We want to find the pressure at which CuBiSbCl (P3m1) has a mean nearest-neighbour distance of 2.530 Å, allowing 0.002 Å either way. Each run is a calculation with PBE+D3(BJ) in VASP 6.6.1. Runs are available at 0, 0.5, 1 and 2 GPa and at no other settings.

We start at 0 GPa and get 2.561 Å. A value that is too high can be corrected with some basic physics: pressure usually brings the atoms closer together. So we move to 0.5 GPa. This gives 2.553 Å. From a linear estimate through the last two runs we get about 1.94 GPa, so we run at the nearest available setting, 2 GPa. It gives 2.529 Å. We are now close enough to the target of 2.530 Å, and the search is complete after three runs.